### The share of In replaced by Ga at which In2O3 (R-3c) reaches the wanted mean nearest-neighbour distance

In this part we want to find the share of In replaced by Ga at which the mean nearest-neighbour distance of In2O3 (R-3c) reaches 2.13 Å, within 0.01 Å. To answer this we ran calculations with PBEsol+D3(BJ) in SIESTA 5.4.2. The runs were limited to 0, 25, 50, 75 and 100 %, so no other settings were available to us.

At 25 %, the result is 2.05 Å. This is too low, and one run cannot tell us which way to go, so we tried 75 % next. It gives 1.96 Å. We went in the wrong direction there. Switching to the other side, at 0 %, gives 2.13 Å. We stopped here, since this result is within the tolerance. In total the search took three runs.